Using r2SCAN in VASP, we look for the share of Ag replaced by Cu that brings the band gap of CdAg2I4 (I-42m) to 1.86 eV, within 0.02 eV. Calculations are available at 0, 25, 50, 75 and 100 % and at no other settings.

The first run, at 100 %, gives 1.69 eV.

The first run used a setting at one end of the range, and its value came out too low. Only settings on one side remain, so the next run uses 75 %. It gives 1.72 eV.

Since the last step fell short of the target, we go on to 50 %. The result is 1.80 eV.

From the last two runs, a linear estimate gives about 31 %. The run at 25 %, the nearest setting available, yields 1.86 eV.

That is close enough to 1.86 eV, and no further runs are needed.